Task: find the share of Si replaced by C at which the density of Si (diamond) reaches 2.921 g/cm³, within 0.060 g/cm³. Each run calculates the density with PBE in Quantum ESPRESSO 7.5. Calculations can be run at 0, 37.5, 50, 87.5 and 100 % and at no other settings.

At 87.5 %, the first calculation gives 3.371 g/cm³. This is too high, and one run does not show which way to go, so a second run is made at 37.5 %. It gives 2.886 g/cm³. That is close enough to 2.921 g/cm³, and no further runs are made. Interpolation between the runs puts an exact 2.921 g/cm³ at about 41.1 %.